For PbI2 (CdI2 type), the isotropic strain is sought at which the width of the top valence band equals 0.90 eV within a tolerance of 0.01 eV. The calculations are done with r2SCAN+rVV10 in the unnamed plane-wave code. Runs are possible at -2.31, -0.68, 0, +0.15, +1.84 and +3.58 %, and at no intermediate or other setting.

At -0.68 %, the first calculation yields 1.02 eV. The result lies above the target, and one run alone does not indicate the direction of change. A second run at -2.31 % gives 1.28 eV.

The result moved away from the target. The next run is therefore made at +0.15 %, on the other side, and gives 0.90 eV. The result agrees with the target of 0.90 eV within the tolerance, so the search is complete after three runs.